Screening films with (010) faces by maximum atomic spin moment

Among 16 films with (010) faces, you look for a maximum atomic spin moment of 2.949 μB, with a tolerance of 0.100 μB. The calculations run one by one in the unnamed plane-wave code with r2SCAN. You start from structures that were already relaxed with PBEsol.

The following table shows, for each candidate, the density of states near the Fermi level that earlier calculations report.

<table>
<tr><th>candidate</th><th>crystal structure</th><th>film</th><th>DOS within 0.2 eV of the Fermi level (states/eV per atom)</th></tr>
<tr><td>Al6CoNiRu4(010)</td><td>Cmmm</td><td>6.2 Å</td><td>0.5</td></tr>
<tr><td>Fe5CoNi2(010)</td><td>Cmm2</td><td>9.6 Å</td><td>0.7</td></tr>
<tr><td>MnFe2Co2(010)</td><td>Imm2</td><td>6.9 Å</td><td>0.8</td></tr>
<tr><td>ZrVSe4(010)</td><td>Pc</td><td>19.0 Å</td><td>0.3</td></tr>
<tr><td>FeCoNi(010)</td><td>Imm2</td><td>8.8 Å</td><td>0.9</td></tr>
<tr><td>TiRuO4(010)</td><td>–</td><td>13 Å, O at the surface</td><td>0.3</td></tr>
<tr><td>FeNiB2(010)</td><td>–</td><td>7 Å, Fe at the surface</td><td>0.4</td></tr>
<tr><td>Mn2Fe3Co5Ni5(010)</td><td>–</td><td>9 Å, Mn at the surface</td><td>0.9</td></tr>
<tr><td>FeCoRu(010)</td><td>–</td><td>8 Å, Ru at the surface</td><td>0.9</td></tr>
<tr><td>Fe3Co2Ni5B10(010)</td><td>–</td><td>7 Å, Co at the surface</td><td>0.4</td></tr>
<tr><td>VWMo3C5(010)</td><td>–</td><td>14 Å, V at the surface</td><td>0.2</td></tr>
<tr><td>Fe3CoNiPd(010)</td><td>Cm</td><td>7.2 Å</td><td>0.8</td></tr>
<tr><td>Mn2CrMoAs4(010)</td><td>–</td><td>12 Å, Mo at the surface</td><td>0.6</td></tr>
<tr><td>MnCrAs2(010)</td><td>–</td><td>12 Å, Cr at the surface</td><td>0.6</td></tr>
<tr><td>Mn2Fe3Ni5B10(010)</td><td>–</td><td>7 Å, Mn at the surface</td><td>0.4</td></tr>
<tr><td>Fe2Ni(010)</td><td>Immm</td><td>6.8 Å</td><td>0.8</td></tr>
</table>

Among films with (010) faces, those with a higher density of states near the Fermi level mostly have a larger maximum atomic spin moment in earlier results, and this guides our choice.

For ZrVSe4(010), the first candidate, you obtain 1.651 μB.

The result lies below the target. You move to a higher density of states near the Fermi level and pick MnCrAs2(010) (0.6 states/eV per atom), which yields 2.974 μB.

The value is close enough to 2.949 μB, so this crystal is the answer.